## Finding a crystal with a target Young's modulus among crystals of space group P4/mmm

The task is to find, among 14 crystals of space group P4/mmm, a crystal with a Young's modulus of 114.8 GPa within 8.0 GPa. We calculate one candidate after another with SevenNet-0, using SevenNet 0.13.0.

Earlier calculations give the volume per atom of each candidate, as listed below.

| candidate | volume per atom (Å³) |
|---|---|
| Al2NiRu | 13.0 |
| Ca2TaSnO6 | 13.5 |
| Zr2Hf2C | 19.3 |
| K2NbSbO6 | 13.3 |
| TaCrN2 | 9.9 |
| NbMo3 | 16.4 |
| SrCaNb2O6 | 13.5 |
| Tl2PBr | 25.2 |
| Na2TaNbO6 | 12.8 |
| Sr3MgO4 | 16.0 |
| CoSiGe | 13.9 |
| Ta4CoRu | 18.4 |
| Ni2Cu2N | 10.7 |
| TaMoC2 | 10.9 |

Earlier results show a trend for crystals of space group P4/mmm. When their volume per atom is larger, their Young's modulus is mostly lower, so I let this guide the choice.

For the first candidate, SrCaNb2O6, we obtain 167.6 GPa. To bring the result down, we look for a crystal with a larger volume per atom. NbMo3, at 16.4 Å³, gives 111.0 GPa. The search stops here, after two runs, because this crystal meets the target closely enough.